Goal: find the pressure that gives Ti2AlBiO6 (P4/mmm) a density of 6.22 g/cm³, to within 0.02 g/cm³. Each run is a PBEsol calculation in VASP. Calculations exist for 0, 2.5, 5, 7.5 and 10 GPa and for no other settings.

A first calculation at 0 GPa returns 6.06 g/cm³.

So far the result is too low. We know that pressure raises the density. This points to 2.5 GPa, which gives 6.14 g/cm³.

A linear estimate from the last two runs points to about 5.0 GPa. We run the nearest setting, 5 GPa, and get 6.21 g/cm³.

The result meets the tolerance. We stop here.

The following table gives every run in sequence.

| pressure (GPa) | density (g/cm³) |
|---|---|
| 0 | 6.06 |
| 2.5 | 6.14 |
| 5 | 6.21 |